At which share of P replaced by Si does the lattice parameter a of AlGaIn2P4 (Pm) reach 6.737 Å, within 0.007 Å? Calculations with r2SCAN in the unnamed plane-wave code can answer this. Runs were possible at a fixed set of settings only. These were 0, 6.25, 12.5 and 25 %.

At 6.25 %, the calculation gives 6.635 Å. This falls short of the target. A single run cannot show the trend, so we test 0 %. It gives 6.596 Å. Draw a straight line through the last two points. It reaches the target near 22.6 %. At 25 %, the nearest option, the result is 6.742 Å. The value is within the tolerance. No further runs are needed.

Here are all the runs from this search, in the order they were carried out.

| share replaced (%) | a (Å) |
|---|---|
| 6.25 | 6.635 |
| 0 | 6.596 |
| 25 | 6.742 |